## The share of Ge replaced by Sn that gives SiGe (Cm) a chosen lattice parameter a

The target is a lattice parameter a of 13.058 Å for SiGe (Cm), within 0.050 Å. The setting to vary is share of Ge replaced by Sn. Each run uses PBEsol in GPAW 26.7.0. The settings at which a calculation may be performed are restricted to 0, 33.3, 66.7, 83.3 and 100 %.

Start at 66.7 %. The result is 13.672 Å. This is too high. One run does not show which way to go. So the second run is at 0 %. It gives 13.024 Å. This result is within the tolerance. In total the search used two runs.